Among 11 crystals with the rock-salt structure, one with a volume per atom of 16.05 Å³ within 0.80 Å³ is sought. Each candidate is calculated separately using PBE0 in the unnamed code.

The table lists the mean atomic mass of the candidates, which is already available.

| candidate | mean atomic mass (u) |
|---|---|
| CaO | 28 |
| PbSe | 143 |
| PbTe | 167 |
| SrTe | 108 |
| CdSe | 96 |
| PbS | 120 |
| LiBr | 43 |
| SiC | 20 |
| SnO | 67 |
| BeTe | 68 |
| LiCl | 21 |

The choice was guided by earlier results for crystals with the rock-salt structure, in which a higher mean atomic mass mostly comes with a larger volume per atom.

CdSe is calculated first. Its volume per atom is 23.10 Å³. Too high a value calls for a lower mean atomic mass. The next candidate, SnO with 67 u, gives 16.33 Å³. The result for SnO, 16.33 Å³, meets the target of 16.05 Å³. In total two runs were needed.